# WMo (Cmmm): finding the biaxial strain in the (100) plane that gives a wanted maximum zone-centre phonon frequency without LO shift

This entry tracks a search for the biaxial strain in the (100) plane that brings the maximum zone-centre phonon frequency without LO shift of WMo (Cmmm) to 268 cm⁻¹, within 3 cm⁻¹, using PBE calculations in SIESTA 5.4.2. Calculations are available only at the following settings: -2, -1, 0, +1 and +2 %.

At 0 %, the starting point, the result is 245 cm⁻¹. Too low so far, and one point is not enough to choose a direction. The second run, at -1 %, gives 260 cm⁻¹. From the last two runs, a linear estimate places the target at about -1.5 %. At -2 %, the closest available setting, the result is 268 cm⁻¹. That meets the target within the tolerance, which ends the search after three runs.